# Tuning the band gap of SiC (zinc blende) through the thickness of a hydrogen-capped film with (110) faces

Aim: find the thickness of a hydrogen-capped film with (110) faces at which SiC (zinc blende) has a band gap of 1.806 eV, within 0.030 eV, using PBE in GPAW. Settings are limited to 6.2, 7.8, 9.3 and 10.9 Å.

The first run, at 9.3 Å, gives 2.021 eV. Too high. One run gives no direction, so the second is at 7.8 Å, giving 2.071 eV.

Turning to the other side, a run at 10.9 Å gives 1.812 eV. The result is within tolerance, which ends the search after three runs.